### Adjustment of biaxial strain in the (010) plane for a prescribed volume per atom of AlGa2P3 (C222)

For AlGa2P3 (C222), the biaxial strain in the (010) plane is to be found at which the volume per atom equals 21.16 Å³ to within 0.07 Å³. The question is answered by calculations with PBE, using VASP. No settings other than -3, -1.5, 0, +1.5 and +3 % were considered in the calculations.

The search is started at 0 %, where 20.86 Å³ is obtained. The next run used +1.5 %, which gave 21.20 Å³. This setting was chosen on the side indicated by physics, since stretching a crystal usually gives it more volume and the preceding value was too low. The deviation from the target is within the tolerance. The search was therefore closed.